Search over biaxial strain in the (0001) plane for a chosen band gap of BN (P-6m2)

We want the biaxial strain in the (0001) plane at which BN (P-6m2) has a band gap of 4.20 eV, to within 0.01 eV. To find it we run rev-vdW-DF2 in Quantum ESPRESSO 7.5 at several settings. Calculations can be done at -1.6, -0.8, 0, +0.8 and +1.6 %, and at no other setting.

Our first setting is 0 %. It gives 4.29 eV.
Above target. To learn which way the value moves, we run at −0.8 % as well and obtain 4.33 eV.
Drawing a straight line through the last two points puts the target near +1.80 %. So we go to +1.6 %, which gives 4.20 eV.
That is close enough to 4.20 eV to count, so the search ends after three runs.